Goal: find the pressure at which LiNbO2 (P6_3/mmc) has a lattice parameter a of 2.9224 Å within 0.0010 Å, using PET-OMat-S calculations in UPET. At settings other than 0, 1.5, 3 and 4.5 GPa, no runs can be done.

First run: 0 GPa, giving 2.9302 Å. The value so far is too high. Since pressure usually shortens the lattice parameters, the next run moves to 1.5 GPa, which gives 2.9227 Å. This falls within the tolerance, so the search for 2.9224 Å ends with two runs.